The aim of this part was to find the biaxial strain in the (0001) plane at which the mean nearest-neighbour distance of GePb3C2 (P3m1) reached 2.3780 Å, within 0.0005 Å. To answer this, calculations were run with MACE-MPA-0 in MACE. For this question, the available settings were -0.75, 0, +0.75 and +1.5 %, and each run used one of these values.

The search began at 0 %, with a result of 2.3742 Å. The value was below the target. Since one run could not show the direction, a second run was made at +0.75 %, which gave 2.3709 Å. A linear estimate based on the last two runs gave about −0.86 %. The run at the nearest available setting, −0.75 %, gave 2.3780 Å. This was close enough to 2.3780 Å: −0.75 % gave 2.3780 Å, and the search was finished after three runs.